### Search for the thickness of a film with (010) faces that gives AgAu2Pt3 (Amm2) the wanted mean nearest-neighbour distance

At which thickness of a film with (010) faces does the mean nearest-neighbour distance of AgAu2Pt3 (Amm2) reach 2.6567 Å, within 0.0010 Å? This was determined with PET-OMAD-S calculations in UPET. Runs are restricted to 4.2, 5.5, 6.9 and 8.3 Å.

At 4.2 Å, the initial value is 2.6365 Å. The first run was made at one end of the available range, and its result was too low. Only settings on one side of it therefore remain, and the next run uses 5.5 Å, which gives 2.6413 Å. Moving in the same direction but further, to 6.9 Å, yields 2.6462 Å. Still short of the target, the search continues further on at 8.3 Å, where the result is 2.6564 Å. The result meets the target of 2.6567 Å within the tolerance, which ends the search.